# Adjusting shear strain between [100] and [010] to reach a given mean nearest-neighbour distance in TaNbAsP (Cm)

This search finds the shear strain between [100] and [010] for which TaNbAsP (Cm) reaches a mean nearest-neighbour distance of 2.539 Å, with a tolerance of 0.001 Å. Runs use SevenNet-0 in SevenNet 0.13.0. Calculations can be set up at 0, +1.5, +3 and +4.5 % and at no other settings.

The search begins at 0 %, with a result of 2.560 Å. The first run already used a setting at the end of the range, and its value came out too high. That leaves only the settings on one side of it, so the next run uses +1.5 %. It gives 2.553 Å.

A straight-line estimate gives about +4.5 %. The nearest setting, +4.5 %, yields 2.539 Å. The target is met within the tolerance, which ends the search.